### Finding a target elastic constant C33 among crystals of space group R-3m that contain oxygen

Which of these 12 crystals of space group R-3m that contain oxygen has an elastic constant C33 of 461.4 GPa, to within 20.0 GPa? We find out by calculating candidates one after another with MACE-MPA-0+D3(BJ) in MACE. We already have the volume per atom of every candidate from earlier calculations. The table sums it up.

```
candidate,volume per atom (Å³)
Zr3HfO8,11.122
Zn3CdO4,10.705
InAgO2,15.143
Zr4BiSb3O14,13.828
AlGaCu2O4,10.589
AlGaAg2O4,11.715
RbKSn2O3,23.077
AlGaAu2O4,11.737
ZrHf3O8,10.854
Cs2ZnS2O6,17.163
Al2AsCNO,11.412
Pb4BiSb3O14,14.510
```

The choice is guided by earlier results for crystals of space group R-3m that contain oxygen, where a larger volume per atom usually came with a lower elastic constant C33.

First up is Zn3CdO4, with an elastic constant C33 of 278.6 GPa.

Below target, so on to AlGaCu2O4, where the volume per atom is smaller (10.589 Å³). It gives 480.2 GPa.

That matches the target of 461.4 GPa, and the search ends with this crystal.